For ZnSnO2 (P2_1/m), the pressure is sought at which the lattice parameter a equals 4.489 Å within a tolerance of 0.010 Å. The calculations are done with LDA in CP2K. Only the settings 0, 5, 10 and 15 GPa are available for the runs.

Starting at 5 GPa, the calculation gives 4.611 Å. With the value too high, the choice of the next setting follows from physics: pressure usually shortens the lattice parameters. The run at 15 GPa gives 4.487 Å. The result agrees with the target of 4.489 Å within the tolerance, so the search is complete after two runs. Interpolated between the runs, the value 4.489 Å itself lies at about 14.84 GPa.